### Searching crystals of four elements for a target effective hole mass

To find an effective hole mass of 1.634 mₑ within 0.040 mₑ among 11 crystals of four elements, the candidates are calculated one by one with r2SCAN+D3(BJ) in GPAW 26.7.0. Structural relaxation preceded these calculations and was performed with r2SCAN.

For each candidate, the minimum direct gap is known from earlier calculations and is given below.

```
candidate    structure  minimum direct gap (eV)
AlGa2In3P6          Cm                     1.41
Al2Ga4As3P3       P3m1                     1.28
LiAgGeS3          P2_1                     2.15
ZnAlAsS            R3m                     1.81
CsCdIBr2        P4/mmm                     1.24
AlGaIn2As4          Cm                     0.71
CsPbIBr2        P4/mmm                     1.73
CsCaIBr2        P4/mmm                     5.02
Al2Ga4As3P3         Pm                     1.71
CsGeIBr2        P4/mmm                     0.55
ZnCd4HgTe6          Pm                     0.88
```

The choice of candidates is guided by earlier results for crystals of four elements, in which a larger minimum direct gap mostly coincides with a larger effective hole mass.

The first candidate is CsCdIBr2, with an effective hole mass of 0.717 mₑ. Because the result is too low, LiAgGeS3 is calculated next. Its minimum direct gap of 2.15 eV is larger, and it yields 1.627 mₑ. This is the crystal that was looked for, and the search ends.